At which share of W replaced by Sn does the volume per atom of WSeS (P-6m2) reach 22.3 Å³, within 0.2 Å³? This section answers the question with rVV10 calculations in VASP. You may choose only among 0, 25, 50, 75 and 100 %, since no other settings can be run.

At 100 %, the first run gives a value of 24.5 Å³.

The first run used a setting at one end of the range, and its value came out too high. Only settings on one side remain, so the next run uses 75 %. It gives 23.5 Å³.

The last two runs define a straight line, which crosses the target at about 45 %. At 50 %, the nearest available setting, the result is 22.3 Å³.

Since this is close enough to 22.3 Å³, the search is complete.